For ScIn3O6 (R3), I need the biaxial strain in the (0001) plane that brings the density to 6.596 g/cm³, within 0.010 g/cm³. The runs use PET-MAD-S 1.6 in UPET 0.3.1. I have no settings other than -3, -2, -1 and 0 % to work with.

At 0 % the result is 6.460 g/cm³. I need to correct a value that is too low. Given that stretching a crystal usually lowers its density, the setting to try is -2 %. It yields 6.593 g/cm³. This is close enough to 6.596 g/cm³. The search ends after two runs.